Which of 14 crystals of space group I4_1/a that contain oxygen has a density of 8.3 g/cm³, within 0.2 g/cm³? I calculate the density one candidate at a time with r2SCAN in the unnamed plane-wave code.

Each candidate's mean atomic mass is known in advance. The table gives it.

```
candidate,mean atomic mass (u)
ZrTiO4,34
ScVO4,27
ZrSiO4,31
BaMoO4,50
AgIO4,50
ZnCu2O4,37
CaSeO4,31
WPbO4,76
GeSnO4,43
ZrSnO4,46
NbBiO4,61
HfSnO4,60
LuSbO4,60
ZnMoO4,38
```

For crystals of space group I4_1/a that contain oxygen, earlier results show mean atomic mass and density mostly rising together: a higher mean atomic mass usually means a higher density. I pick candidates accordingly.

1. The search begins with CaSeO4, with a density of 4.1 g/cm³.
2. That is too low, so I turn to a crystal with a higher mean atomic mass: WPbO4, at 76 u. It gives 8.4 g/cm³.

It matches the target of 8.3 g/cm³, and I stop after two runs.